Calculations with optB88-vdW, performed in CP2K, are used to locate the strain along [001] under uniaxial stress at which LaB6 (Pm-3m) has a mean nearest-neighbour distance of 1.8646 Å, within 0.0009 Å. Calculations are available only at the following settings: -1.5, -0.75, 0, +0.75 and +1.5 %.

At -1.5 %, the starting point, the calculation returns 1.8508 Å. It is well established that stretching a crystal usually moves its atoms apart. As the current result was too low, the setting -0.75 % was the sensible next choice, and it returned 1.8558 Å. Drawing a straight line through the last two points places the target near +0.57 %. The run is made at +0.75 %, the nearest possible setting, and returns 1.8648 Å. The result falls within the tolerance, which concludes the search.